For CdS (rock salt), we look for the share of Cd replaced by Mg that brings the volume per atom to 20.377 Å³, to within 0.100 Å³, using r2SCAN calculations in VASP. For this, the options are 0, 25, 50, 75 and 100 %, with nothing outside that list.

The search opens with a run at 100 %. The result is 17.500 Å³.

Run one used an extreme setting, and its value was too low. That leaves settings on one side only, and 75 % comes next, giving 18.392 Å³.

The last two runs, joined by a straight line, suggest about 19 %. At 25 %, the nearest setting on offer, the result is 19.784 Å³.

Drawing a straight line through the last two results puts the target near 4 %. We run the nearest available setting, 0 %, and get 20.344 Å³.

That is within tolerance of the target, so the search stops here after four runs.

All of the runs above appear in the following table, in order of execution.

```
share replaced (%)  volume per atom (Å³)
100                               17.500
75                                18.392
25                                19.784
0                                 20.344
```